**Screening point defects in crystals that contain scandium for a target defect formation energy**

Which of 11 point defects in crystals that contain scandium has a defect formation energy of 9.510 eV, to within 0.300 eV? To answer this, candidates are calculated one after another with PBEsol, using VASP. The candidates and their outward shifts of the neighbours, as known from earlier calculations, are summarised below.

```
candidate   crystal structure                                               defect  mean outward shift of neighbours (Å)
YSc2InN4                I-4m2                  Sc-on-In antisite, cell of 32 atoms                                  −0.1
YSc2AlN4                  R3m           Sc vacancy (site 2 of 2), cell of 31 atoms                                   0.1
Sc2AlGaN4                 I-4                  Ga-on-Al antisite, cell of 32 atoms                                   0.1
ScGa2InO6               P-3m1  O vacancy (next to 1 Ga and 3 In), cell of 29 atoms                                   0.0
ScIr2             cubic Laves                  Ir-on-Sc antisite, cell of 24 atoms                                  −0.1
Sc4ZrHfO10               Amm2  O vacancy (next to 2 Sc and 1 Zr), cell of 31 atoms                                   0.0
Y2ScInN4                  R3m                         In vacancy, cell of 31 atoms                                   0.1
ScAl2GaN4                  Cm                  Ga-on-Sc antisite, cell of 32 atoms                                  −0.1
ScTaB4                   Pmmm                         Sc vacancy, cell of 23 atoms                                   0.0
Sc2Si2O7                 C2/m            O vacancy (site 3 of 3), cell of 32 atoms                                  −0.2
Y2ScAlO6                  R-3                          Y vacancy, cell of 39 atoms                                   0.2
```

Earlier results for point defects in crystals that contain scandium show that those with a larger outward shift of the neighbours mostly have a higher defect formation energy, and this guides the choice of candidates.

1. The first candidate is the O vacancy in Sc2Si2O7, whose defect formation energy comes out as 5.949 eV.
2. Because the result is too low, a candidate with a larger outward shift of the neighbours followed, namely the Sc-on-In antisite in YSc2InN4 with −0.1 Å. The calculated value is −4.493 eV.
3. The outcome for the Sc-on-In antisite in YSc2InN4 departs from the rule of thumb, as it moved away from the target. This shows that outward shift of the neighbours alone does not decide the matter. The search goes on. As the value is too low, the search moved to a larger outward shift of the neighbours, taking the Y vacancy in Y2ScAlO6 (0.2 Å). The outcome was 12.297 eV.
4. Since the value exceeds the target, the next candidate was chosen with a smaller outward shift of the neighbours. This is the Sc vacancy in YSc2AlN4, at 0.1 Å, and the result was 9.655 eV.

The result matches the target of 9.510 eV, so this is the crystal that was looked for.